The task is to pick, from 10 crystals with the rock-salt structure, one with a Fermi velocity of 9.046 ×10⁵ m/s, allowing 0.200 ×10⁵ m/s either way. The Fermi velocity of each candidate is calculated with PBE in SIESTA 5.4.2, one at a time.

We begin with what earlier calculations tell us: the mean nearest-neighbour distance of every candidate, shown in the table below.

| candidate | mean nearest-neighbour distance (Å) |
|---|---|
| LaBi | 3.331 |
| ZrB | 2.452 |
| AuS | 2.632 |
| VC | 2.083 |
| NiC | 2.037 |
| InTe | 3.161 |
| ZrN | 2.302 |
| PtSi | 2.527 |
| CuO | 2.123 |
| MoN | 2.174 |

To choose among the candidates, we relied on a trend seen in earlier results for crystals with the rock-salt structure: a larger mean nearest-neighbour distance mostly goes with a higher Fermi velocity.

First we calculate VC, which gives 4.657 ×10⁵ m/s. That is too low. The next candidate should have a larger mean nearest-neighbour distance, so we choose InTe, with 3.161 Å, and obtain 9.060 ×10⁵ m/s. With this result the crystal meets the requirement, and the search stops.